Calculations with PBE, run in CP2K, are used to find the pressure that brings the lattice parameter c of Co4Si3Ge (R3) to 7.7840 Å, allowing 0.0030 Å either way. The choice is limited, as the calculations can be carried out only at 0, 1.5, 3 and 4.5 GPa.

Starting at 0 GPa, we obtain 7.8194 Å. Because pressure usually shortens the lattice parameters, a value that is too high points towards 1.5 GPa. Running that setting yields 7.8002 Å. Drawing a straight line through the two most recent results puts the target near 2.8 GPa. We run at 3 GPa, the closest setting on offer, and get 7.7820 Å. The result is within the tolerance, so the search finishes after three runs.